Using LDA (VWN) in FLEUR, I search for the number of layers that gives ZrSeS (P-3m1) a band gap of 0.377 eV, with a tolerance of 0.006 eV. I took the structures from an earlier relaxation with PBE+D3(BJ). In this workflow I am limited to the settings 1, 2, 3 and 4 layers.

I start at 2 layers, which gives 0.454 eV. This is too high. To learn which way to move, I run a second point at 4 layers, which gives 0.379 eV. This result is close enough to the target of 0.377 eV, and I end the search after two runs.